The search covers 10 films that contain gallium. Goal: a surface energy of 0.546 J/m², within 0.010 J/m². Each candidate is run separately with r2SCAN in VASP 6.6.1. Candidates and their mean nearest-neighbour distance, from earlier calculations:

| candidate | crystal structure | film | mean nearest-neighbour distance (Å) |
|---|---|---|---|
| GaInP2(11-20) | P3m1 | 10.0 Å | 2.388 |
| GaAlAs2(11-20) | R3m | 6.1 Å | 2.438 |
| Ga4CdAs4S(11-20) | R3m | 6.0 Å | 2.412 |
| Al2GaInSb4(010) | Cm | 8.8 Å | 2.677 |
| AlGa4Sb5(100) | Imm2 | 8.7 Å | 2.646 |
| GaP(0001) | R-3m | 19.1 Å | 2.302 |
| GaIn2AsP2(010) | Imm2 | 12.3 Å | 2.442 |
| Al2GaInSb2P2(010) | Cm | 6.2 Å | 2.458 |
| GaB2As3(100) | Imm2 | 3.6 Å | 2.060 |
| Ga3Sb2P(100) | Imm2 | 6.2 Å | 2.451 |

Among films that contain gallium, those with a larger mean nearest-neighbour distance mostly have a lower surface energy, according to earlier results. The choice follows that. The first candidate is GaInP2(11-20). Its surface energy comes out as 0.641 J/m². To bring the value down, the next candidate has a larger mean nearest-neighbour distance: GaAlAs2(11-20) (2.438 Å). It returns 0.842 J/m². Against the tendency, GaAlAs2(11-20) landed further from the target. Clearly mean nearest-neighbour distance alone does not decide. To bring the value down, the next candidate has a larger mean nearest-neighbour distance: AlGa4Sb5(100) (2.646 Å). It returns 0.587 J/m². Above target, so Al2GaInSb4(010) is chosen for its larger mean nearest-neighbour distance of 2.677 Å. It yields 0.550 J/m². That matches 0.546 J/m² within the tolerance, so this is the crystal.